How to set the biaxial strain in the (0001) plane so that Ge2Sb2Te5 (P-3m1) reaches a chosen density

The question is at which biaxial strain in the (0001) plane the density of Ge2Sb2Te5 (P-3m1) reaches 5.995 g/cm³, within 0.020 g/cm³. I answered it with rev-vdW-DF2 calculations in CP2K. The settings available are -3, -1.5, 0, +1.5 and +3 %. No other values can be run.

A first calculation at 0 % comes out at 6.078 g/cm³.

At this point the result is too high. The physics helps here: stretching a crystal usually lowers its density. So +3 % is the sensible next step, and it returns 5.917 g/cm³.

Drawing a straight line through the last two points puts the target near +1.5 %. The closest setting I can use is +1.5 %, and it gives 5.996 g/cm³.

That is within the tolerance, so the search stops here.